**Finding a crystal with a chosen maximum zone-centre phonon frequency without LO shift among crystals of space group I-4m2**

This section searches 9 crystals of space group I-4m2 for a maximum zone-centre phonon frequency without LO shift of 348.4 cm⁻¹, with a tolerance of 9.0 cm⁻¹. The maximum zone-centre phonon frequency without LO shift is calculated for each candidate in turn, with PBE in SIESTA 5.4.2.

Earlier calculations provide the volume per atom for all candidates, shown in the table.

```
candidate  volume per atom (Å³)
Cd2HgSe3                   29.6
CsGaF4                     21.4
AlSb2AsP2                  27.3
ZnPb2Se2S                  33.6
Cd2HgTe3                   35.9
Cd2HgS3                    25.9
Sc2GeTe4                   29.8
Mg2ZnSe2S                  25.1
ZnCd2Se2S                  26.7
```

In earlier results for crystals of space group I-4m2, volume per atom and maximum zone-centre phonon frequency without LO shift have mostly moved in opposite directions, a larger volume per atom going with a lower maximum zone-centre phonon frequency without LO shift. This helps decide which candidate to try.

First, ZnPb2Se2S is calculated. Its maximum zone-centre phonon frequency without LO shift is 230.1 cm⁻¹.

To bring the value up, a crystal with a smaller volume per atom is chosen: Cd2HgSe3, at 29.6 Å³. It gives 187.3 cm⁻¹.

With Cd2HgSe3, the value moved the wrong way despite the rule of thumb, showing that the volume per atom alone does not decide the outcome. The search continues from here. Since the value is too low, the search turns to a smaller volume per atom, choosing Mg2ZnSe2S (25.1 Å³). It gives 342.5 cm⁻¹.

Since the value is within the tolerance, this crystal is the answer, and no further crystals need to be checked.